A target degree of spin polarisation near the Fermi level among crystals of space group P-6m2

A degree of spin polarisation near the Fermi level of 9.01 %, within 1.00 %, is sought among 8 crystals of space group P-6m2. Candidates are calculated one after another with LDA in CP2K. The crystal structures had been relaxed with PBE before these calculations. The mean atomic mass of each candidate is already known. It is listed below.

<table>
<tr><th>candidate</th><th>mean atomic mass (u)</th></tr>
<tr><td>Mn6GaBi</td><td>76.0</td></tr>
<tr><td>Fe3Mo3Sn2</td><td>86.6</td></tr>
<tr><td>Sc2Ni2Br3N3</td><td>48.9</td></tr>
<tr><td>V3Fe3Sn2</td><td>69.7</td></tr>
<tr><td>Sc2MnSiN4</td><td>28.6</td></tr>
<tr><td>Mn2BiSb</td><td>110.2</td></tr>
<tr><td>Cr2BiP</td><td>86.0</td></tr>
<tr><td>Fe2TeSe</td><td>79.6</td></tr>
</table>

In crystals of space group P-6m2, the mean atomic mass and the degree of spin polarisation near the Fermi level mostly move in opposite directions, as earlier results show. Those with a higher mean atomic mass thus tend to have a lower degree of spin polarisation near the Fermi level. This guided the search. The first calculation, for V3Fe3Sn2, gives 10.60 %. The result is too high. The next crystal, Mn6GaBi, has a higher mean atomic mass of 76.0 u. It yields 8.82 %. The crystal meets the condition. The search took two runs.